At which strain along [010] under uniaxial stress does the transverse strain of FeCoNiPd (Pmmm) reach −0.8 %, within 0.1 %? Calculations with EAM in LAMMPS 22 Jul 2025 answer this. Sampling is restricted to -3, -1.5, +1.5 and +3 %, with nothing in between.

At +3 %, the first run gives −1.2 %. The value so far is too low. Since a crystal that is stretched in one direction usually shrinks across it, the next run moves to +1.5 %, which gives −0.6 %. Neither +1.5 % nor +3 % hits the target of −0.8 % within the tolerance, although the two neighbouring settings bracket it. With −0.6 %, +1.5 % comes closest. On a straight line between their results, the target falls at about +2.0 %.